This search looks for the share of Ba replaced by Sr that brings the mean nearest-neighbour distance of BaSi2 (P4_332) to 2.77 Å, within 0.01 Å, using PBE in the unnamed plane-wave code. Calculations are available at 0, 25, 50, 75 and 100 % and at no other settings.

A first calculation at 50 % yields 2.71 Å.

That is too low, and one run does not show which way to go, so a second run is made at 100 %. It gives 2.69 Å.

The last change moved away from the target, so 25 %, on the other side, is next and gives 2.74 Å.

The last change moved toward the target without reaching it, so 0 % is next and gives 2.77 Å.

This is within the tolerance, so the search ends.